## Finding the biaxial strain in the (001) plane at which Zr2InCoNi (Cmmm) reaches a target volume per atom

The volume per atom of Zr2InCoNi (Cmmm) depends on the biaxial strain in the (001) plane. Using PET-OMat-S in UPET 0.3.1, we search for the setting that brings it to 17.440 Å³, within 0.020 Å³. Each run must use one of the following settings: -1.5, -0.75, 0, +0.75 and +1.5 %.

A first calculation is made at 0 %. The result is 17.220 Å³. Because the current value is too low and stretching a crystal usually gives it more volume, the setting is moved accordingly. The run at +0.75 % gives 17.332 Å³. According to a straight line through the last two points, the target lies at roughly +1.47 %. At +1.5 %, the nearest available setting, the value is 17.454 Å³. With this value the target of 17.440 Å³ is met within the tolerance, and the search is finished.